Calculations in the unnamed plane-wave code with PBEsol give the Debye temperature of one candidate at a time. The search covers 13 crystals of space group Cmmm. The target is 371.0 K, within 7.0 K.

From earlier calculations, we already have the mean nearest-neighbour distance for each candidate:

```
candidate    mean nearest-neighbour distance (Å)
MnCd2Re5Ge4                                 2.59
SnPb3S4                                     2.91
YWO4                                        2.00
TaNbMo4                                     2.73
VW3                                         2.65
Mo2SiGe                                     2.52
TaNbO4                                      2.01
SrCo2O3                                     1.96
Al4Ni3Ag                                    2.52
HfTi2N                                      2.10
ScWO4                                       1.97
Hf3NbN4                                     2.23
LaWO4                                       2.02
```

Earlier results for crystals of space group Cmmm show a trend. Those with a larger mean nearest-neighbour distance mostly have a lower Debye temperature. This guides the choice.

1. First up: Hf3NbN4, with a Debye temperature of 541.8 K.
2. The value is above the target. Next is SnPb3S4, with a larger mean nearest-neighbour distance of 2.91 Å. It gives 240.7 K.
3. A straight line through the last two results puts the target at a mean nearest-neighbour distance of about 2.62 Å. Of those left, VW3 comes nearest, at 2.65 Å. It gives 373.9 K.

The result matches 371.0 K within the tolerance. The search among the crystals stops here.